What share of Si replaced by Se brings SiO2 (rutile) to the wanted lattice parameter a

We look for the share of Si replaced by Se that brings the lattice parameter a of SiO2 (rutile) to 4.2119 Å, allowing a deviation of 0.0070 Å. Each run uses HSE06 in the unnamed code. Only the settings 0, 6.25, 12.5 and 25 % are available for the runs, so the answer has to be one of these.

At 12.5 %, the first calculation gives 4.2539 Å.

This is too high, and a single run does not show which way to go, so a second run is made at 6.25 %. It gives 4.2129 Å. That result is close enough to 4.2119 Å, and the search stops after two runs.